## A target density among crystals of space group I-4m2 that contain phosphorus

Which of 12 crystals of space group I-4m2 that contain phosphorus has a density of 3.90 g/cm³, within 0.06 g/cm³? The density is calculated with MACE-MPA-0 in MACE 0.3.16 for one candidate at a time. Each candidate's mean atomic mass is known beforehand and appears in the table below.

| candidate | mean atomic mass (u) |
|---|---|
| GaB2PN2 | 25.06 |
| ZnNiPCl | 47.62 |
| Ga3Sb2P | 80.61 |
| Ga3Bi2P | 109.68 |
| Ga3As2P | 65.00 |
| B8Sb4As3P | 51.83 |
| Sc2AsPO8 | 26.98 |
| GeP2Se4 | 64.35 |
| AlGa2AsP2 | 50.55 |
| Ga3AsP2 | 57.67 |
| CaNiCuP2 | 44.85 |
| Al4GaP5 | 33.25 |

Since earlier results for crystals of space group I-4m2 that contain phosphorus show a higher mean atomic mass mostly going with a higher density, the candidates are chosen accordingly.

The first candidate is Ga3Bi2P, and its density comes out as 6.42 g/cm³. Too high a result calls for a lower mean atomic mass, and ZnNiPCl, with 47.62 u, gives 4.63 g/cm³. With the result above the target, Sc2AsPO8 is chosen for its lower mean atomic mass of 26.98 u. It gives 3.89 g/cm³. Since this is within the tolerance of the target value, this crystal is the one that was looked for, found after three runs.